Which shear strain between [001] and [010] brings the mean nearest-neighbour distance of BaSrRu2O6 (Amm2) to 2.1077 Å, within 0.0006 Å? Calculations with PBEsol, carried out in VASP 6.6.1, settle this. Calculations can be run only at the settings 0, +1.5, +3 and +4.5 %.

We begin at 0 %. The result is 2.1091 Å.

With the first run at the edge of the range and its value too high, one side of the range is closed. The next run is at +1.5 %. Its value is 2.1073 Å.

This value is close enough to the target of 2.1077 Å. No further run is needed.